# Searching crystals of space group Amm2 for a given density

The task is to find, among 10 crystals of space group Amm2, a crystal whose density is 8.478 g/cm³ to within 0.200 g/cm³. I run PBEsol calculations in VASP 6.6.1 for one candidate after another.

The following list shows the mean atomic mass of all candidates, which is available before the search begins.

| candidate | mean atomic mass (u) |
|---|---|
| Zn3HgTe4 | 113.4 |
| TiAlSi | 34.3 |
| La2AgSi3Ge3 | 76.4 |
| Hf2NbMoO8 | 56.2 |
| ZnHgTeSe | 118.1 |
| Si14GeSn | 36.5 |
| Ga2In4Sb3As3 | 99.1 |
| CaZr3Pb2O9 | 58.1 |
| NaLi2O3 | 14.1 |
| TaCo4Ir2W | 123.1 |

For crystals of space group Amm2, earlier results suggest that the density is mostly higher where the mean atomic mass is higher. I let this guide the search.

For NaLi2O3, the first crystal I calculate, the result is 2.335 g/cm³. Too low, so the next candidate should have a higher mean atomic mass. I pick La2AgSi3Ge3, with 76.4 u, which gives 6.052 g/cm³. If I draw a straight line through the last two results, the target falls at a mean atomic mass of about 117.1 u. The closest remaining candidate is ZnHgTeSe, at 118.1 u, and it yields 7.894 g/cm³. To bring the value up, I go to a crystal with a higher mean atomic mass: TaCo4Ir2W (123.1 u). It gives 16.283 g/cm³. If the results so far and the search rule are right, the wanted crystal has a mean atomic mass between 118.1 u and 123.1 u. I find no untried candidate in that range, so I end the search here. The closest I got was ZnHgTeSe, at 7.894 g/cm³, against a target of 8.478 g/cm³.